For Si2SnO6 (C2), an in-plane stress of 0.75 GPa is wanted, with a tolerance of 0.08 GPa. The biaxial strain in the (001) plane is changed from run to run, and the in-plane stress is calculated each time with PET-OMAD-S in UPET. The choice of settings is limited, since a run can be set up only at -1.5, -0.75, +0.75 and +1.5 %.

The search is started at −0.75 %, where −0.45 GPa is obtained. The result obtained so far is too low. This can be corrected by using the fact that more stretching needs more tensile stress. On that basis +1.5 % is chosen, giving 0.77 GPa. The target is therefore met within the tolerance, and the search ends here after two runs. When the results of the runs are interpolated, a setting of about +1.463 % is found for exactly 0.75 GPa.